Screening crystals that contain indium for a target band gap

The goal was to identify which of 12 crystals that contain indium has a band gap of 0.977 eV to within 0.200 eV. For this purpose, the band gap was calculated with G0W0@PBE in VASP 6.6.1, one candidate after another. The crystal structures used in these calculations had been relaxed beforehand with PBE. Each candidate's mean atomic mass was known beforehand and is given in the table below.

| candidate | structure | mean atomic mass (u) |
|---|---|---|
| ScInCu2O4 | P-3m1 | 43.86 |
| YAlIn2N4 | P3m1 | 50.19 |
| Al2GaInO6 | Cm | 33.45 |
| Al3InN4 | P-43m | 31.47 |
| Al2InSb3 | P3m1 | 89.01 |
| Sc2AlInO6 | R3 | 32.77 |
| AlGa2InP4 | Cm | 50.64 |
| Al3GaIn2N6 | P3m1 | 38.70 |
| In2Ge2O7 | C2/m | 44.26 |
| Ga5InP6 | Cm | 54.11 |
| AlIn3As2P2 | Pmm2 | 72.90 |
| InF3 | R-3c | 42.95 |

Earlier results for crystals that contain indium link a higher mean atomic mass to a smaller band gap in most cases, and this tendency served as a guide in choosing among them.

We began with YAlIn2N4, for which the calculation yields 1.214 eV. The value exceeds the target, and we therefore selected AlGa2InP4, whose mean atomic mass of 50.64 u is higher. Its calculation gives 1.980 eV. Contrary to the rule of thumb, the result for AlGa2InP4 moved away from the target, indicating that the mean atomic mass is not the sole factor, and the search continued with the remaining candidates. As the value lies above the target, the search continued with Ga5InP6, which has a higher mean atomic mass of 54.11 u and gives 1.845 eV. A straight line through the last two results puts the target at a mean atomic mass of about 76.42 u. Of the candidates left, AlIn3As2P2 comes nearest, with 72.90 u. It gives 0.850 eV. Its value matches the target of 0.977 eV within the tolerance, so this is the crystal that was sought.